The aim is to find the strain along [010] under uniaxial stress that gives MnCoSO (Cm) a uniaxial stress of −1.67 GPa, within 0.20 GPa. This is worked out with a series of calculations using PBE in VASP 6.6.1. Only -2, -1, +1 and +2 % are available as settings for the runs.

The search opens at +1 %, with a result of 0.91 GPa. With the current value too high, we can use a simple physical fact. More stretching needs more tensile stress. Following this, the search moves to −2 % and obtains −1.61 GPa. With this result inside the tolerance, the search is complete after two runs.